# Adjusting the lattice parameter a of AlGa2B3N6 (Amm2) by pressure

The question for AlGa2B3N6 (Amm2) is at which pressure its lattice parameter a reaches 6.29 Å, within 0.04 Å. We answer it with PET-MAD-S 1.6+D3(BJ) calculations in UPET. We cannot choose the setting freely, because runs are possible only at 0, 1.5, 3 and 6 GPa.

The first run, at 0 GPa, gives 6.78 Å. As pressure usually shortens the lattice parameters, and the present value is too high, the search moves towards 1.5 GPa. With this setting we obtain 6.49 Å. A straight line through the last two runs reaches the target at about 2.5 GPa. The nearest setting available is 3 GPa, which gives 6.29 Å. This is within the tolerance of the target, so the search ends here.